The aim is to find the biaxial strain in its plane at which the band gap of TiSn2S6 (single layer) equals 0.62 eV to within 0.01 eV. Calculations were performed with PBE in FLEUR. Prior to these calculations, the crystal structures were relaxed with PBEsol. The computed settings are restricted to -1.5, -0.75, 0, +0.75 and +1.5 %.

The first run, at 0 %, gives 0.60 eV. Too low. With only one run, the direction is unknown, so +0.75 % was tried next. The result is 0.62 eV. This meets the target within the tolerance, so the search terminates.